Reaching a wanted lattice parameter a in Si3GeC2 (P3m1) by adjusting the pressure

We now ask at which pressure the lattice parameter a of Si3GeC2 (P3m1) reaches 3.0004 Å, to within 0.0060 Å, and we answer this with calculations using PBEsol in the unnamed plane-wave code. We should keep in mind that runs are possible only at 0, 5, 10, 15 and 20 GPa.

We begin at 0 GPa, where the calculation yields 3.0514 Å. To correct a value that is too high, we use the fact that pressure usually shortens the lattice parameters. It points to 5 GPa as the next setting, for which we find 3.0176 Å.

That step moved the right way yet fell short, so the next run is at 15 GPa, further along, and it yields 2.9605 Å. The straight line through the two most recent runs crosses the target at about 8.0 GPa. Taking the closest available setting, 10 GPa, we find 2.9878 Å. The neighbouring settings 5 GPa and 10 GPa give results on either side of the target of 3.0004 Å, yet neither falls within the tolerance. The closer of the two is 10 GPa, with 2.9878 Å, and a straight line between the two results would reach the target at about 7.9 GPa.